At which strain along [111] under uniaxial stress does the volume per atom of Cu (fcc) reach 11.475 Å³, within 0.009 Å³? This is answered with r2SCAN calculations in VASP. The accessible settings are limited to 0, +1, +2 and +3 %, and no intermediate values can be run.

The search starts at +3 %, which gives 11.645 Å³. At this stage the value is too high. Given that stretching a crystal usually gives it more volume, +2 % is the setting to try next, and it gives 11.580 Å³. Drawing a straight line through the last two results points to about +0.4 %. At 0 %, the nearest setting available, the result is 11.470 Å³. The target of 11.475 Å³ is met at 0 %, with 11.470 Å³, after three runs.